Which pressure gives the wanted volume per atom for Lu (hcp)

Target: a volume per atom of 28.069 Å³ for Lu (hcp), within 0.200 Å³. The setting to vary is the pressure. All runs use PBE in VASP. Only 0, 2, 4 and 8 GPa can be used. Other settings are not available for runs.

The search starts at 0 GPa. The result is 29.165 Å³.

The value so far is too high. It is known that pressure lowers the volume per atom. The next setting is therefore 4 GPa. It gives 27.068 Å³.

A straight line through the last two runs reaches the target at about 2.1 GPa. The nearest available setting is 2 GPa. It gives 28.016 Å³.

The result meets the target of 28.069 Å³ within the tolerance. The search stops after three runs.